For Hf8Al4CN3 (P-3m1), the aim is a volume per atom of 16.6 Å³ within 0.1 Å³. The biaxial strain in the (0001) plane is varied, and each setting is calculated with SevenNet-l3i5 in SevenNet. We were able to run the calculations at 0, +1.5, +3 and +4.5 %, and at no other settings.

The first run, at 0 %, gives 16.3 Å³. Because stretching a crystal usually gives it more volume, a result that is too low tells us which side of the range to try next. We therefore choose +1.5 % and obtain 16.6 Å³. The search is therefore complete after two runs.